The task: find the isotropic strain at which the shortest interatomic distance of Hf (hcp) comes to 3.079 Å, within 0.005 Å. The runs use r2SCAN in the unnamed code. Each run must use one of the listed settings. These are -3, -2.5, -2, -1.5, -1, -0.5 and 0 %.

First try: 0 %. This gives 3.128 Å. Our value is too high. Because stretching the lattice lengthens the bonds, the search moves toward -1 %. That run gives 3.096 Å.

Draw a straight line through the last two results. It hits the target at about -1.53 %. We run the nearest setting, -1.5 %, and get 3.081 Å. It meets the tolerance. In total the search took three runs.